Candidates: 9 bismuth-doped crystals. Target change in volume per atom: 3.8 %, within 0.1 %. Method: LDA in VASP, one candidate at a time. The table lists the distance to the site's neighbours for each candidate. The values come from earlier calculations.

```json
[
  {"candidate": "Si5GeN8", "crystal structure": "I-4", "defect": "Bi-doped, cell of 28 atoms", "mean distance to neighbours (Å)": 2.176},
  {"candidate": "Ba2LiOsO6", "crystal structure": "Fm-3m", "defect": "Bi-doped, cell of 40 atoms", "mean distance to neighbours (Å)": 2.087},
  {"candidate": "WSe2", "crystal structure": "P6_3/mmc", "defect": "Bi-doped, −0.5% biaxial strain in the (0001) plane, cell of 24 atoms", "mean distance to neighbours (Å)": 2.850},
  {"candidate": "InMo3Se3", "crystal structure": "P6_3/m", "defect": "Bi-doped, cell of 28 atoms", "mean distance to neighbours (Å)": 3.304},
  {"candidate": "LiAsO3", "crystal structure": "R-3", "defect": "Bi-doped, cell of 40 atoms", "mean distance to neighbours (Å)": 2.082},
  {"candidate": "ZrHfTiN3", "crystal structure": "P3m1", "defect": "Bi-doped, cell of 24 atoms", "mean distance to neighbours (Å)": 2.351},
  {"candidate": "ZrTiPb2O6", "crystal structure": "P4mm", "defect": "Bi-doped, cell of 40 atoms", "mean distance to neighbours (Å)": 2.174},
  {"candidate": "Si2GeSn", "crystal structure": "P-4m2", "defect": "Bi-doped, +2.4% biaxial strain in the (001) plane, cell of 32 atoms", "mean distance to neighbours (Å)": 2.704},
  {"candidate": "BaLaAuSi3", "crystal structure": "Amm2", "defect": "Bi-doped, cell of 24 atoms", "mean distance to neighbours (Å)": 2.739}
]
```

Among bismuth-doped crystals, a larger distance to the site's neighbours mostly goes with a smaller change in volume per atom. Earlier results show this. The choice of candidate follows it.

The search starts with Bi-doped WSe2. The result is 2.0 %.

Too low. Bi-doped ZrHfTiN3, with a smaller distance to the site's neighbours of 2.351 Å, comes next. It yields 3.7 %.

This is the crystal sought. The search ends after two runs.